## Si3Ge5Sn2 (Imm2): density against strain along [010] under uniaxial stress

At which strain along [010] under uniaxial stress does the density of Si3Ge5Sn2 (Imm2) come to 4.67 g/cm³? The answer is found by calculations with vdW-DF-cx in VASP. A deviation of up to 0.01 g/cm³ is accepted. Runs are possible only at the following settings: -1.5, 0, +1.5 and +3 %.

The first run is at -1.5 %. It gives 4.71 g/cm³.

The current value is too high. It is known that stretching a crystal usually lowers its density. The search therefore moves to 0 %, which gives 4.67 g/cm³. The result is close enough to the target. The search finishes after two runs.